# Search over biaxial strain in the (100) plane for a target volume per atom of Ti2N (I4_1/amd)

I wanted to find the biaxial strain in the (100) plane at which Ti2N (I4_1/amd) had a volume per atom of 12.00 Å³, to within 0.01 Å³, and ran GFN1-xTB calculations in tblite to find it. I was limited to runs at -3, -2, -1 and 0 %, so no intermediate settings were tried.

The first run, at 0 %, gave 12.23 Å³. With the result too high, I used the fact that stretching a crystal usually gives it more volume to pick the side of the next step. -2 % gave 12.08 Å³. From a linear estimate based on the last two runs, the target lay at about -3.1 %. I used -3 %, the nearest setting available, and got 12.00 Å³. Since that was close enough to 12.00 Å³, no further runs were needed.